Among 10 crystals that contain palladium, I searched for one whose maximum zone-centre phonon frequency without LO shift is 274.9 cm⁻¹ to within 6.0 cm⁻¹. Each candidate was calculated separately with PBEsol in VASP 6.6.1.

From earlier calculations I already have the mean nearest-neighbour distance for every candidate, as shown in the following table.

\begin{tabular}{lr}
\hline
candidate & mean nearest-neighbour distance (Å) \\
\hline
Cu2PdSn (Heusler) & 2.6592 \\
MnCoNiPd (Pmmm) & 2.5518 \\
AuPdSnBi (P3m1) & 2.7650 \\
CuAgPdSb (P3m1) & 2.6696 \\
AuPdSnSb (P3m1) & 2.7522 \\
Pd6SiGe2 (P-6) & 2.4790 \\
LiZrAlPd (F-43m) & 2.7277 \\
Pd2SiGe (P4/mmm) & 2.6131 \\
CuPd2 (I4/mmm) & 2.6074 \\
SrPdTe (I4\_1md) & 2.8729 \\
\hline
\end{tabular}

For crystals that contain palladium, earlier results show that a larger mean nearest-neighbour distance mostly goes with a lower maximum zone-centre phonon frequency without LO shift, and I choose the next candidate on that basis.

1. I began with Pd6SiGe2, whose maximum zone-centre phonon frequency without LO shift I calculated as 327.7 cm⁻¹.
2. To bring the value down, I picked MnCoNiPd, with a larger mean nearest-neighbour distance (2.5518 Å), and got 273.3 cm⁻¹.

With this result inside the tolerance, I have found the crystal, after two runs.